# Screening crystals with the cubic perovskite structure for a chosen elastic constant C44

Which of 10 crystals with the cubic perovskite structure has an elastic constant C44 of 84.1 GPa, within 3.0 GPa? We calculate the elastic constant C44 one candidate at a time with rigid-ion Morse in LAMMPS. For each candidate, the mean nearest-neighbour distance is known from earlier calculations:

\begin{tabular}{lr}
\hline
candidate & mean nearest-neighbour distance (Å) \\
\hline
BaSiO3 & 2.08 \\
SrGeO3 & 2.07 \\
SrTiO3 & 2.12 \\
BaGeO3 & 2.12 \\
CaSnO3 & 2.17 \\
BaTiO3 & 2.17 \\
BaSnO3 & 2.23 \\
CaTiO3 & 2.08 \\
SrZrO3 & 2.25 \\
BaZrO3 & 2.27 \\
\hline
\end{tabular}

We use a trend from earlier results for crystals with the cubic perovskite structure: where the mean nearest-neighbour distance is larger, the elastic constant C44 is mostly lower.

For CaTiO3, the first candidate, the elastic constant C44 is 121.7 GPa. This is too high, so we pick a crystal with a larger mean nearest-neighbour distance: CaSnO3, at 2.17 Å. It gives 81.2 GPa. That matches 84.1 GPa. The search ends after two runs.